Target for TaNbC2 (P-6): a volume per atom of 12.242 Å³, within 0.030 Å³. I change the biaxial strain in the (0001) plane and calculate each setting with PBEsol in VASP 6.6.1. My runs have to be done at one of -1.2, 0, +1.2 and +2.4 %.

I started at 0 % and got 11.928 Å³. Result is too low. From physics, stretching a crystal usually gives it more volume. Next I ran +1.2 %, and it gave 12.095 Å³.

The linear estimate from the last two runs is about +2.3 %. I used +2.4 %, the closest setting, and got 12.262 Å³. Close enough to 12.242 Å³. Search done.